This memo sets out a search among 9 sheets that contain chlorine for a net spin moment per atom of 0.820 μB within 0.020 μB, calculating one candidate at a time with PBE in CP2K.

Earlier calculations give the following values of mean nearest-neighbour distance for the candidates.

```
candidate  mean nearest-neighbour distance (Å)
Fe2SbCl                                   2.52
Fe2PCl                                    2.35
AlFeCl2O2                                 2.08
CrCl3                                     2.36
Fe2AsCl                                   2.46
Fe2BiCl                                   2.56
ScFeCl6                                   2.42
InFeCl2O2                                 2.22
CrClO                                     2.11
```

Past results for sheets that contain chlorine suggest that a larger mean nearest-neighbour distance mostly means a larger net spin moment per atom, and this is used to guide the search.

Fe2SbCl was calculated first and gives 1.325 μB. The value exceeds the target. We therefore moved to InFeCl2O2, whose mean nearest-neighbour distance is smaller at 2.22 Å, and obtained 0.831 μB. That matches the target of 0.820 μB, so this is the crystal being looked for.